For BaNaZrBiO6 (F-43m), we look for the biaxial strain in the (001) plane that brings the band gap to 1.316 eV, within 0.010 eV. The runs are done with vdW-DF-C09 in SIESTA. Before these calculations, all structures were relaxed with a different method, PBEsol. Runs can only be done at -0.5, 0, +0.5 and +1 %. Nothing in between is available.

The search begins at 0 %, with a result of 1.249 eV.

The value is below the target. To find the direction, a second run is made at -0.5 %, giving 1.314 eV.

That is close enough to the target of 1.316 eV, so the search stops here after two runs.